Calculations with HSE06@PBE in GPAW determine the thickness of a film with (0001) faces at which the minimum direct gap of Al2O3 (R-3c) comes to 6.445 eV, within 0.009 eV. Structures had been relaxed with PBE before these calculations. Settings other than 4.4, 8.7, 13.1 and 17.5 Å are not available.

A first run at 4.4 Å yields 5.037 eV. With the first run at an extreme setting giving too low a value, the search can continue on one side only. It continues with 8.7 Å, which gives 6.382 eV.

The last step fell short in the right direction, so 13.1 Å, further on, comes next: 6.449 eV. The result is within the tolerance, so the search stops here, after three runs.

The runs above are tabulated in the order made.

| thickness (Å) | minimum direct gap (eV) |
|---|---|
| 4.4 | 5.037 |
| 8.7 | 6.382 |
| 13.1 | 6.449 |